# The density of Pd2Rh (C2/m) as a function of strain along [100] under uniaxial stress

This section locates, by PBE calculations in VASP, the strain along [100] under uniaxial stress for which the density of Pd2Rh (C2/m) equals 11.841 g/cm³ within 0.004 g/cm³. Calculations are available only at -2.25, -1.5, -0.75 and 0 %.

At 0 %, the first calculation yields 11.756 g/cm³. It is known that stretching a crystal usually lowers its density. As the result was too low, the search moved to −1.5 % and obtained 11.813 g/cm³.

The linear estimate from the last two runs places the target near −2.24 %. We run at −2.25 %, the closest available setting, and obtain 11.840 g/cm³. The value of 11.840 g/cm³ at −2.25 % meets the target. In total, three runs were needed.

All runs are collected in the table below, in the order of execution.

\begin{tabular}{lr}
\hline
strain (\%) & density (g/cm³) \\
\hline
0 & 11.756 \\
-1.5 & 11.813 \\
-2.25 & 11.840 \\
\hline
\end{tabular}